Calculations with PBEsol+D3 in PySCF 2.15.1 are performed on one candidate at a time to find which of 9 single layers has an ionisation energy of 5.377 eV, within 0.040 eV. The calculations were carried out on structures that had already been relaxed with PBE+D3(BJ). The following table lists the candidates together with their band gap, taken from earlier calculations.

```
candidate	band gap (eV)
In3Se2S	1.625
Sb2S2IBr	1.744
BiSb3Te6	0.749
InSe	1.604
Sb2TeSe2	0.795
CdCl2	3.900
BaSnF4	4.217
In2SeS	1.824
BiSbI6	2.281
```

In earlier results for single layers, crystals with a larger band gap were mostly found to have a higher ionisation energy, and this was taken into account in choosing the next candidate. The first candidate is In3Se2S, for which an ionisation energy of 6.195 eV is obtained. To lower the result, a crystal with a smaller band gap is selected: BiSb3Te6 (0.749 eV). Its calculation yields 5.086 eV. The last two results, joined by a straight line, indicate a band gap of approximately 0.979 eV. The candidate closest to this, Sb2TeSe2 (0.795 eV), gives 5.400 eV. This crystal is therefore the one that was sought, and the search was concluded after three runs.